This search varies the pressure for K2InBiI6 (Fm-3m). The target is a volume per atom of 38.4 Å³, give or take 0.4 Å³. The calculations use PET-OMAD-S in UPET 0.3.1. Runs are possible only at 0, 1.5, 3 and 4.5 GPa.

At 0 GPa, the first run yields 46.4 Å³. So far the result is too high. Since pressure lowers the volume per atom, the next run uses 3 GPa. The result is 40.2 Å³. By a linear estimate, the target lies at about 3.9 GPa. The next run is at 4.5 GPa, the nearest available setting. It yields 38.5 Å³. This falls within the tolerance of the target value, 38.4 Å³. The search ends after three runs.

The table below lists all runs in the order they were made.

\begin{tabular}{lr}
\hline
pressure (GPa) & volume per atom (Å³) \\
\hline
0 & 46.4 \\
3 & 40.2 \\
4.5 & 38.5 \\
\hline
\end{tabular}